### Finding the biaxial strain in the (001) plane that sets the strain normal to the plane of ScAl2GaN4 (P-42m)

For ScAl2GaN4 (P-42m), the biaxial strain in the (001) plane is adjusted until the strain normal to the plane comes to -1.1 %, within 0.2 %. The strain normal to the plane is calculated with PBEsol in VASP 6.6.1. Runs are available only at -1.6, -0.8, +0.8 and +1.6 %.

The first setting is +1.6 %. It gives -2.1 %. So far the result is too low. Because a crystal that is stretched in a plane usually gets thinner across it, the search moved to -0.8 %. That run gave 1.0 %.

A linear estimate from the last two runs puts the target near +0.83 %. The closest setting is +0.8 %, which gives -1.0 %. No further runs are needed. The tolerance is met.